# Locating a given Young's modulus among crystals that contain zirconium

The aim was to find which of 15 crystals that contain zirconium had a Young's modulus of 71.3 GPa, within 10.0 GPa. The Young's modulus was calculated with PET-OMat-S in UPET for one candidate at a time. For each candidate, the formation energy obtained in earlier calculations is listed in the table that follows.

```
candidate      structure  formation energy (eV/atom)
ZrRu           CsCl type                     -0.6522
Zr3TiZnAl3            Pm                     -0.3736
ZrTiInC            P-6m2                     -0.6903
ZrSi7C8             P3m1                     -0.1431
ZrMo2        cubic Laves                     -0.1339
ZrHf2Sn3N8          C2/m                     -0.7294
ZrMn2Ru4Mo          R-3m                     -0.0993
Zr3VRuMoSi3           Pm                     -0.7548
ZrZn3         Cu3Au type                     -0.2648
ZrTa                Cmmm                      0.1598
ZrInCuBi          P4/nmm                     -0.1107
ZrNbCN            I4_1md                     -1.0925
Zr4TiN5             C2/m                     -1.7795
ZrHfCo4Si4          C2/m                     -0.7778
Zr2CoAg             Amm2                     -0.0930
```

Earlier work on crystals that contain zirconium had shown a general tendency for a higher formation energy to accompany a lower Young's modulus, and the search followed this tendency.

Starting with ZrSi7C8, the calculation gave 324.2 GPa.

Being too high, the result led to the choice of Zr2CoAg, a crystal with a higher formation energy of -0.0930 eV/atom, which yielded 68.6 GPa.

The crystal was therefore the one sought, and the search concluded.